To find a crystal with a transverse speed of sound of 2.00 km/s, within 0.06 km/s, among 14 crystals that contain caesium, the candidates are calculated successively with r2SCAN in the unnamed plane-wave code. The candidates, together with their mean nearest-neighbour distances from earlier calculations, are listed below.

| candidate | structure | mean nearest-neighbour distance (Å) |
|---|---|---|
| Cs2SeBr6 | Fm-3m | 2.875 |
| CsLiMoO4 | F-43m | 2.028 |
| Cs2TaNbO6 | P4/mmm | 2.226 |
| CsPbCl3 | cubic perovskite | 3.074 |
| Cs3RbF4 | Pm-3m | 2.967 |
| Cs2WCl6 | Fm-3m | 2.662 |
| CsCrS2 | R-3m | 2.706 |
| CsLiWO4 | F-43m | 2.038 |
| CsRbPb2Cl6 | Pmn2_1 | 2.953 |
| CsSnBr3 | cubic perovskite | 3.154 |
| Cs2LiGaH4F2 | C2/m | 2.051 |
| CsLiCrO4 | F-43m | 1.921 |
| Cs2InSbBr6 | Fm-3m | 3.097 |
| CsCd4P3 | R-3m | 2.733 |

In earlier results for crystals that contain caesium, the mean nearest-neighbour distance and the transverse speed of sound mostly move in opposite directions, those with a larger mean nearest-neighbour distance having a lower transverse speed of sound. This serves as a guide to the choice.

The search begins with CsLiCrO4, whose transverse speed of sound is calculated to be 2.15 km/s.

Since the value exceeds the target, the next candidate should have a larger mean nearest-neighbour distance. The choice falls on CsLiMoO4 (2.028 Å), which gives 2.03 km/s.

The result matches the target of 2.00 km/s, so this crystal is the one sought.